Calculations with SevenNet-l3i5 in SevenNet 0.13.0 were used to find at which thickness of a film with (101) faces the mean nearest-neighbour distance of NiRu (P4/mmm) came to 2.5584 Å, within 0.0030 Å. At no setting other than 4.2, 8.5, 12.7 and 17 Å was a run possible.

The search began at 4.2 Å, where the calculation gave 2.4514 Å.

The value from the first run was too low, and that run had already used a setting at the limit of the range. This left settings on one side only. The run with 12.7 Å gave 2.5502 Å.

The direction was right but the step too short, and a run further on, at 17 Å, followed, giving 2.5579 Å.

With this value inside the tolerance, the search was complete after three runs.

Each of the runs described above appears in the table below, in the order in which it was made.

| thickness (Å) | mean nearest-neighbour distance (Å) |
|---|---|
| 4.2 | 2.4514 |
| 12.7 | 2.5502 |
| 17 | 2.5579 |